The question: which of 11 crystals that contain phosphorus has a band gap of 1.740 eV, within 0.060 eV? The band gap is calculated with HSE06 in PySCF, for one candidate at a time. Structural relaxation was done first, with r2SCAN, not with the method used for the values here. The known values of mean atomic mass for the candidates are as follows.

\begin{tabular}{lrr}
\hline
candidate & structure & mean atomic mass (u) \\
\hline
Cd2Sn2As3P & C2 & 89.7 \\
Al4As3P & Amm2 & 45.5 \\
AlInSbP & P3m1 & 73.6 \\
TiPN3 & Amm2 & 24.2 \\
In3BAs2P2 & Pmm2 & 70.9 \\
GaInP2 & P-4m2 & 61.6 \\
AlInSbP & R3m & 73.6 \\
AlInAsP & R3m & 61.9 \\
Al2GaP3 & P3m1 & 36.1 \\
GaIn3As2P2 & Pmm2 & 78.2 \\
RuP2 & Pnnm & 54.3 \\
\hline
\end{tabular}

We use a rule from earlier results for crystals that contain phosphorus. A higher mean atomic mass usually comes with a smaller band gap. This guides the choice.

Start with In3BAs2P2. The calculated band gap is 0.599 eV. This is below the target. Next comes Al4As3P, whose mean atomic mass is lower: 45.5 u. It gives 2.071 eV. The last two results, joined by a straight line, point to a mean atomic mass of roughly 51.2 u. Next: RuP2 (54.3 u), result 1.076 eV. After three runs, the search stops without finding the crystal. The results and the guiding rule point to a mean atomic mass between 45.5 u and 54.3 u. No candidate left untried lies in that interval. The nearest was Al4As3P, with 2.071 eV.